# Tuning the Fermi velocity of Al2NiRu (P4/mmm) by biaxial strain in the (110) plane

For Al2NiRu (P4/mmm), we need the biaxial strain in the (110) plane at which its Fermi velocity comes to 5.203 ×10⁵ m/s within 0.010 ×10⁵ m/s. We find it with PBEsol runs in VASP 6.6.1. Runs can only be done at -2, -1, 0, +1 and +2 %.

At 0 %, the first result is 5.341 ×10⁵ m/s.

The value is above the target. With only one point, the direction is unclear, so we try +1 % and get 5.279 ×10⁵ m/s.

A straight line through the last two runs reaches the target at about +2.2 %. The nearest available setting is +2 %, which gives 5.208 ×10⁵ m/s.

Since this falls within the tolerance, no further run is needed.

Below is every run from this study, in chronological order.

```
strain (%)	mean Fermi velocity (×10⁵ m/s)
0	5.341
1	5.279
2	5.208
```